At which pressure does the density of NaNb2FeO6 (P4/mmm) reach 4.701 g/cm³, within 0.010 g/cm³? This was determined with PET-OMat-S calculations in UPET. At 0, 2.5, 5 and 10 GPa, and at no other setting, runs could be performed.

The first run, at 0 GPa, gives 4.641 g/cm³. So far the result is too low, and pressure raises the density. The search therefore moves to 5 GPa, where the value is 4.770 g/cm³. Joining the last two runs by a straight line gives an estimate of about 2.3 GPa, and the closest setting that can be used, 2.5 GPa, gives 4.707 g/cm³. Thus 2.5 GPa is the setting sought, with 4.707 g/cm³, reached in three runs.